### ThO2 (fluorite): finding the right shear strain between [001] and [110] for a target minimum optical phonon frequency

Here's the question. At what shear strain between [001] and [110] does the minimum optical phonon frequency of ThO2 (fluorite) reach 260 cm⁻¹, within 1 cm⁻¹? We answer it with r2SCAN calculations in VASP. We can't pick any setting we like. We can run at 0, +1.8, +3.6 and +5.4 %, and only there.

We start at 0 %. That gives 273 cm⁻¹.
The first run used the extreme setting. Its value came out too high. That leaves one direction. We try +3.6 % and get 260 cm⁻¹.
Close enough to 260 cm⁻¹. We can stop.